Tuning the lattice parameter a of CdPb3Te2Se2 (R-3m) by share of Se replaced by S

To pin down the share of Se replaced by S at which CdPb3Te2Se2 (R-3m) had a lattice parameter a of 7.55 Å, within 0.01 Å, a series of PBEsol runs was made in SIESTA. Only a fixed set of settings was available for the simulations: 0, 33.3, 50, 83.3 and 100 %.

The initial run was made at 33.3 % and gave 7.57 Å. The first value was too high. Without knowing which way to move, we ran a second calculation at 0 %, which gave 7.61 Å. A linear estimate from the last two runs put the target near 50 %, so the run was made at 50 %, the closest setting available. It gave 7.55 Å. That settled it. The result lay within the tolerance, and three runs had been enough.